Search over strain along [1-100] under uniaxial stress for a target mean nearest-neighbour distance in B2PN (P3m1)

The task is to find the strain along [1-100] under uniaxial stress at which the mean nearest-neighbour distance of B2PN (P3m1) reaches 1.6769 Å, within 0.0004 Å, using LDA calculations in SIESTA. Only the settings -1, -0.5, 0, +0.5 and +1 % were available for the runs.

A first run is made at 0 % and gives 1.6812 Å.
The value so far is too high. Since stretching a crystal usually moves its atoms apart, the next setting is -0.5 %, which gives 1.6771 Å.
Here the target of 1.6769 Å is met within the tolerance, after two runs in total.